## Finding the biaxial strain in the (001) plane that gives Na3AsSe3 (P2_13) a target strain normal to the plane

We look for the biaxial strain in the (001) plane that brings the strain normal to the plane of Na3AsSe3 (P2_13) to 2.174 %, with a tolerance of 0.200 %. Each run uses PET-MAD-S 1.6 in UPET. Only the settings -2.4, -1.2, +1.2 and +2.4 % are available for runs.

The first run, at +2.4 %, gives -1.983 %. So far the result is too low. We know that a crystal that is stretched in a plane usually gets thinner across it. This tells us which side to search, and the next run uses -1.2 %, which gives 1.012 %.

A straight line through the last two runs reaches the target at about -2.6 %. The nearest available setting is -2.4 %, which gives 2.136 %. That meets the target within the tolerance. The search ends here, after three runs.

All runs from the steps above appear in the next table, in the order in which they were made.

| strain (%) | normal strain (%) |
|---|---|
| 2.4 | -1.983 |
| -1.2 | 1.012 |
| -2.4 | 2.136 |